### CoRuSi4 (R-3m): pressure required for a target mean nearest-neighbour distance

For CoRuSi4 (R-3m), the aim is a mean nearest-neighbour distance of 2.3051 Å, within 0.0040 Å, by adjusting the pressure. Each run is calculated with PET-OMat-S in UPET. Runs could be performed at 0, 5, 10 and 20 GPa and at no other settings.

At 0 GPa, the first run yields 2.3306 Å.

It is known that pressure usually brings the atoms closer together. As the current value is too high, the next run uses 5 GPa and gives 2.3070 Å. With 2.3070 Å at 5 GPa, the target is met after two runs.